## Which of the crystals of four elements has the wanted effective hole mass

Among 13 crystals of four elements, we search for an effective hole mass of 0.479 mₑ, with a tolerance of 0.040 mₑ. The effective hole mass is calculated for one candidate after another, with PBEsol in GPAW.

The following table gives the minimum direct gap of every candidate, taken from earlier calculations.

```
candidate    structure  minimum direct gap (eV)
Zn6Cd2SeS7        P3m1                    1.266
NbPb2BiO6         Amm2                    1.699
Li2CdSiSe4         I-4                    2.450
NaY2CuS4          Cmcm                    0.952
Ca2HfSnO6        Fm-3m                    3.673
TaVCu6Se8        P-4m2                    1.094
Al4Sb2AsP        I-42m                    0.621
Sr2ZrTiO6        Fm-3m                    2.443
Pb2SbPO6          Pmm2                    0.849
CsGeI2F             Pm                    0.897
GaCd2CuS4        I-42m                    0.585
AlGaSbAs    I2_12_12_1                    0.727
Al2GaInSb4       P-42m                    0.484
```

For crystals of four elements, earlier results show that the minimum direct gap and the effective hole mass mostly rise together. So a larger minimum direct gap points to a larger effective hole mass. I chose candidates with this in mind. We start with Li2CdSiSe4. The result is 0.910 mₑ. That value is too high. We move to a smaller minimum direct gap and take NbPb2BiO6, whose minimum direct gap is 1.699 eV. The result is 0.605 mₑ. The last two results give a linear estimate of about 1.389 eV for the minimum direct gap. Among those left, Zn6Cd2SeS7 is nearest, at 1.266 eV. It gives 0.505 mₑ. This is within the tolerance. So this crystal is the one, found after three runs.